Our question is simple to state: what pressure brings the lattice parameter c of BiClO (P4/nmm) to 6.970 Å, to within 0.020 Å? Calculations with PET-OMat-S+D3(BJ) in UPET will tell us. Runs are available at 0, 2, 4, 6 and 8 GPa and at no other settings.

We start at 4 GPa and get 7.055 Å. A value that is too high can be corrected with some basic physics: pressure usually shortens the lattice parameters. So we move to 8 GPa. This gives 6.906 Å. The straight line through our last two points crosses the target near 6.3 GPa. Running at 6 GPa, the closest setting, gives 6.972 Å. This is within the tolerance of the target, so the search ends here after three runs.